# Selecting crystals of space group I-4m2 by formation energy

The task is to identify which of 10 crystals of space group I-4m2 has a formation energy within 0.0900 eV/atom of −2.3170 eV/atom, calculating the formation energy with PBEsol in Quantum ESPRESSO for one candidate at a time.

Earlier calculations give the volume per atom of each candidate, listed below.

| candidate | volume per atom (Å³) |
|---|---|
| SnSb2Te4 | 32.485 |
| AlGa2N3 | 11.078 |
| Ga2InSb2P | 27.275 |
| GaCu2IN2 | 13.420 |
| In5As4P | 27.621 |
| In3P2N | 21.697 |
| CaGaCuP2 | 17.551 |
| ZnCd4Se5 | 26.960 |
| Zn2HgS3 | 21.079 |
| NbInSi2O8 | 10.588 |

Among crystals of space group I-4m2, a larger volume per atom has mostly gone with a higher formation energy in earlier results, and the search uses this as a guide.

We start with Ga2InSb2P: −0.1064 eV/atom.

Since the value is above the target, the next candidate has a smaller volume per atom: AlGa2N3 at 11.078 Å³, giving −0.8926 eV/atom.

Above target, so the search moves to NbInSi2O8, with a smaller volume per atom (10.588 Å³), and obtains −2.5189 eV/atom.

No untried candidate has a volume per atom between 10.588 Å³ and 11.078 Å³, the range that the results and the search rule point to. The search therefore ends without a result after three runs. The closest computed value was NbInSi2O8's, −2.5189 eV/atom.